## Hunting through crystals that contain manganese for a target effective hole mass

Using r2SCAN in the unnamed plane-wave code, I searched 9 crystals that contain manganese for an effective hole mass of 3.88 mₑ, within 0.10 mₑ, one calculation at a time.

Here is the band gap of each candidate, as found in earlier calculations.

| candidate | structure | band gap (eV) |
|---|---|---|
| MnCd3Se4 | Pmm2 | 1.22 |
| ZrMnIrSi | F-43m | 1.04 |
| SrMnF6 | R-3m | 3.36 |
| SrMnWO6 | P312 | 2.48 |
| MnS | I-4m2 | 2.15 |
| SrMnSeO6 | P312 | 1.73 |
| MnPb3Te2Se2 | Pm | 0.76 |
| LaMnAsO | P4/nmm | 1.02 |
| MnO2 | P4_2nm | 1.13 |

In earlier results for crystals that contain manganese, a larger band gap is mostly paired with a larger effective hole mass. I used that pattern to decide which candidate to try. First up is LaMnAsO, with an effective hole mass of 0.48 mₑ. Falling short of the target, I turned to a crystal with a larger band gap, SrMnWO6 at 2.48 eV. It gives 1.87 mₑ. The result is below the target, so I picked SrMnF6, whose band gap is larger at 3.36 eV. It gives 4.26 mₑ. After three runs, the search ends without a match. Going by the results so far and the rule I used to steer the search, the crystal I was after should have a band gap between 2.48 eV and 3.36 eV. Yet none of the candidates I had not tried falls in that range. The closest I came was SrMnF6, at 4.26 mₑ.